**Share of In replaced by Ga needed for a chosen density in InSb (zinc blende)**

This search finds the share of In replaced by Ga for which the density of InSb (zinc blende) equals 5.382 g/cm³ within 0.004 g/cm³. Calculations: PET-OMat-S, UPET. Calculations exist for 0, 25, 50, 75 and 100 % and for no other settings.

We start at 75 %. The result is 5.321 g/cm³. This is too low. One run does not show which way to go, so we try 25 %. It gives 5.364 g/cm³. A straight line through the last two points gives about 4 %. The nearest available setting is 0 %. It yields 5.382 g/cm³. The result meets the tolerance. We stop here.